The 10 crystals that contain aluminium are searched for a formation energy of -0.479 eV/atom, within 0.100 eV/atom, by calculating one candidate at a time with MACE-MPA-0 in MACE 0.3.16. Earlier calculations provide the mean nearest-neighbour distance of every candidate, listed below.

```
candidate,mean nearest-neighbour distance (Å)
Al6As2C3 (R-3m),2.110
Al2GaInP4 (P3m1),2.410
AlCoRuSn (P4mm),2.621
Al4Cd2S7O (R3m),2.317
Al3CoCu3 (Imm2),2.502
BaSrAl8 (C2/m),2.831
AlGaSbP (Pm),2.449
AlGaIn2As4 (Pmm2),2.545
LaTiAl2O6 (R32),1.965
ScAlO3 (R-3c),1.926
```

In earlier results for crystals that contain aluminium, the formation energy is mostly higher where the mean nearest-neighbour distance is larger. Candidates are chosen accordingly.

For Al4Cd2S7O, the first candidate, the formation energy is -1.070 eV/atom.

Too low. Next is AlGaSbP, whose mean nearest-neighbour distance is larger at 2.449 Å, giving -0.309 eV/atom.

A straight line through the last two points calls for a mean nearest-neighbour distance of about 2.420 Å. Al2GaInP4, whose mean nearest-neighbour distance is 2.410 Å, comes nearest and gives -0.452 eV/atom.

With the result inside the tolerance of the target, this crystal is the one sought. The search took three runs.